**SiGe (wurtzite): the biaxial strain in the (0001) plane required for a prescribed volume per atom**

Calculations at the SevenNet-0 level in SevenNet 0.13.0 were used to locate the biaxial strain in the (0001) plane at which SiGe (wurtzite) attains a volume per atom of 21.641 Å³, to within 0.030 Å³. Runs can be carried out only at -2.4, -1.6, -0.8 and 0 %, with no intermediate settings.

The first run, at 0 %, gives 22.067 Å³.

So far the value is too high. It is known that stretching a crystal usually gives it more volume, and the search therefore continues with -0.8 %, for which we obtain 21.843 Å³.

From a straight line through the last two points, the target should lie at roughly -1.52 %. The run at -1.6 %, the nearest setting available, yields 21.623 Å³.

This agrees with the target of 21.641 Å³ within the tolerance, and the search therefore ends here.